Among 12 crystals of three elements, we look for one whose volume per atom is 17.20 Å³, to within 0.50 Å³. Each candidate is calculated in turn with PBE+D3(BJ), using VASP. The following table lists the known mean atomic mass of every candidate.

\begin{tabular}{lrr}
\hline
candidate & structure & mean atomic mass (u) \\
\hline
V3Se2S4 & P-3m1 & 48.8 \\
CaHg2Sb2 & I4/mmm & 137.0 \\
Nb2TeS3 & P3m1 & 68.3 \\
NbPt2S6 & C2/m & 75.0 \\
NbWSe4 & Cm & 98.8 \\
TiMo3S8 & P-6m2 & 49.3 \\
Si4SnC7 & P-6 & 26.3 \\
AlCuSe2 & I-42d & 62.1 \\
Zr2Pt3Se10 & P-3m1 & 103.8 \\
SnPbSb2 & R3m & 142.4 \\
NbPtS4 & C2/m & 69.4 \\
Re2TeSe3 & P3m1 & 122.8 \\
\hline
\end{tabular}

In earlier results for crystals of three elements, the crystals whose mean atomic mass is higher mostly have a volume per atom that is larger. This trend guides the choice.

1. Starting with NbPt2S6, we find a volume per atom of 18.82 Å³.
2. The result lies above the target. We therefore turn to a crystal with a lower mean atomic mass, namely Nb2TeS3 (68.3 u), and obtain 20.16 Å³.
3. With Nb2TeS3 the value moved the wrong way. The mean atomic mass guides the search, but it does not decide everything, and we carry on. Since the value is too high, the next candidate is TiMo3S8, with a lower mean atomic mass of 49.3 u. Its result is 17.46 Å³.

The result meets the target of 17.20 Å³ within the tolerance, and this crystal is the one sought.